This search asks at which pressure Sr2CaCu2Bi2O8 (I4/mmm) reaches a lattice parameter a of 3.691 Å, within 0.002 Å. The unnamed code with PBE+D3(BJ) supplies the values. Only the settings 0, 1.5, 3 and 4.5 GPa are available for a run, and the search stays within them.

We start at 0 GPa and obtain 3.724 Å.

The current result is too high. Since pressure usually shortens the lattice parameters, the next run moves to 3 GPa, which gives 3.699 Å.

A straight line through the last two runs reaches the target at about 4.0 GPa. The nearest available setting is 4.5 GPa, and it gives 3.687 Å.

Since 3.691 Å falls between the results of the adjacent settings 3 GPa and 4.5 GPa, and both lie outside the tolerance, no setting succeeds. The nearest is 4.5 GPa with 3.687 Å. A linear estimate puts the target at roughly 4.0 GPa.